The volume per atom of Mg3Zn5O8 (Imm2) should come to 12.765 Å³, within 0.010 Å³. I search over the biaxial strain in the (010) plane, with PBE in VASP. Runs are possible at -0.75, 0, +0.75 and +1.5 % only.

At 0 % the result is 12.868 Å³. The value so far is too high. Since stretching a crystal usually gives it more volume, I moved to -0.75 %, which gave 12.770 Å³. That is within the tolerance, so I stop here.